Which of 8 crystals that contain silicon has an elastic constant C13 of 42.85 GPa within 5.00 GPa? Candidates are calculated one at a time with r2SCAN+rVV10 in VASP 6.6.1.

For each candidate, formation energy is already available from earlier calculations:

| candidate | structure | formation energy (eV/atom) |
|---|---|---|
| HfSiC2 | P-4m2 | -0.123 |
| SiSnC2 | P-6m2 | 1.044 |
| InSiTe3 | P-31m | -0.293 |
| SiH | P-3m1 | 0.046 |
| GeSiC2 | P-6m2 | 0.522 |
| SiPbC2 | P-6m2 | 1.527 |
| ZrSiO4 | I-4m2 | -3.174 |
| TiSiC2 | P-4m2 | -0.184 |

The choice of candidate follows a trend seen in earlier results for crystals that contain silicon. There, a higher formation energy mostly comes with a lower elastic constant C13.

1. Starting with SiH, the calculated elastic constant C13 is 6.58 GPa.
2. Since the value falls short of the target, InSiTe3 is chosen next for its lower formation energy of -0.293 eV/atom. Result: 9.42 GPa.
3. To raise the value, a crystal with a lower formation energy is taken: ZrSiO4, at -3.174 eV/atom. Its result is 160.84 GPa.

Search closed without a match. The results so far and the search rule place the wanted crystal at a formation energy between -3.174 eV/atom and -0.293 eV/atom. None of the untried candidates falls in that interval. Closest result: InSiTe3, at 9.42 GPa.